At which biaxial strain in the (0001) plane does the basal-plane product of resistivity and mean free path of Ag (P6_3/mmc) come to 7.929 ×10⁻¹⁶ Ω m², within 0.020 ×10⁻¹⁶ Ω m²? We determine this with PBEsol in VASP 6.6.1. Only the settings -4.5, -3, -1.5 and 0 % are open to calculation.

Our first run uses 0 % and returns 8.302 ×10⁻¹⁶ Ω m². A first result above the target at the outermost setting leaves only one direction open. The search therefore turns to −3 % and finds 7.935 ×10⁻¹⁶ Ω m². The result meets the target within the tolerance, and the search stops after two runs.